**Screening crystals that contain molybdenum by Young's modulus**

We are looking for a crystal among 14 crystals that contain molybdenum whose Young's modulus is 332 GPa, give or take 10 GPa. Each candidate is calculated separately with PBEsol in the unnamed code.

For each candidate, the formation energy is known from previous calculations:

| candidate | formation energy (eV/atom) |
|---|---|
| Pd3Mo (I4/mmm) | -0.090 |
| Nb2Mo (P-3m1) | -0.076 |
| Li5MoAs2N (P4/mmm) | -0.502 |
| Al2W3Mo3 (R32) | -0.162 |
| TaCo2Mo (Cmmm) | -0.060 |
| TaMo2CN2 (P-6m2) | -0.733 |
| Mo2Si3Ge (P4mm) | -0.501 |
| TiAlMoC (P6_3mc) | -0.574 |
| NbVMo2 (P4/mmm) | -0.089 |
| ZrHfMo4N6 (P312) | -0.913 |
| NbMoSi (Fmmm) | -0.481 |
| TaIrWMo (F-43m) | -0.083 |
| Ti2Pd3MoGe3 (Amm2) | -0.566 |
| ZrMo3CN3 (Amm2) | -0.583 |

The choice is guided by what earlier results show for crystals that contain molybdenum: where the formation energy is higher, the Young's modulus is mostly lower. First we calculate Mo2Si3Ge and get 414 GPa. The value is above the target, so we go to a higher formation energy. Al2W3Mo3, with -0.162 eV/atom, gives 354 GPa. Too high. We pick Pd3Mo, whose formation energy is higher at -0.090 eV/atom, and obtain 275 GPa. After three runs, the search ends without a match. Going by the results so far and the rule we used to choose candidates, the crystal we want should have a formation energy between -0.162 eV/atom and -0.090 eV/atom, but none of the untried candidates falls in that range. The closest result was the one for Al2W3Mo3, at 354 GPa.